The aim was to find, among 9 crystals of space group P-6m2 that contain molybdenum, a crystal whose density of states near the Fermi level is 0.94 states/eV per atom to within 0.03 states/eV per atom. Each candidate was calculated separately using LDA (VWN) in FLEUR. Before these calculations, the structures were relaxed with a different method, PBEsol. Below, the candidates are listed with their mean atomic mass, known in advance.

| candidate | mean atomic mass (u) |
|---|---|
| W2Mo3N5 | 72.56 |
| Ir3Mo | 168.15 |
| Ru3Mo | 99.79 |
| Nb2Mo3N5 | 54.37 |
| TiRu6Mo | 93.78 |
| TaWMo2As4 | 107.05 |
| TiMoC2 | 41.96 |
| HfMoN2 | 75.61 |
| TaWMo2C4 | 75.59 |

For crystals of space group P-6m2 that contain molybdenum, previous results indicate that the mean atomic mass and the density of states near the Fermi level tend to rise together: where the mean atomic mass is higher, the density of states near the Fermi level is mostly higher as well. This informs the order of candidates. The first candidate is W2Mo3N5, with a calculated density of states near the Fermi level of 0.56 states/eV per atom. Too low, so TaWMo2As4 was next, as its mean atomic mass of 107.05 u is higher. The result was 1.05 states/eV per atom. Draw a straight line through the last two points. It reaches the target at a mean atomic mass of roughly 99.31 u. Ru3Mo, at 99.79 u, is the closest match left. It gives 0.95 states/eV per atom. This crystal is accordingly the one that was being looked for, and no further candidates need to be examined.